InP (wurtzite): finding the share of In replaced by Al that gives a target lattice parameter a

At which share of In replaced by Al does the lattice parameter a of InP (wurtzite) come to 4.044 Å, within 0.010 Å? This is determined here by calculations with GFN1-xTB, carried out in tblite. Only the settings 0, 50, 83.3 and 100 % were available for the runs.

The first run, at 100 %, gives 3.925 Å.

The opening run sat at one end of the available settings, and the value it produced was too low. The remaining candidates all lie on one side, so 83.3 % comes next. Its result is 3.967 Å.

A straight line through the last two runs reaches the target at about 53 %. The nearest available setting is 50 %, which gives 4.044 Å.

Since this falls within the tolerance, the search is finished.